For Fe7Co (Im-3m), which strain along [110] under uniaxial stress brings the volume per atom to 11.62 Å³, give or take 0.01 Å³? We find out by running MEAM in LAMMPS. Only the settings -3, -2, -1 and 0 % can actually be computed here.

Our first calculation is at 0 %, and it gives 11.66 Å³. The current value is too high. From physics, stretching a crystal usually gives it more volume, so the search moves on to −1 %. The result is 11.62 Å³. This lands close enough to 11.62 Å³, and we stop.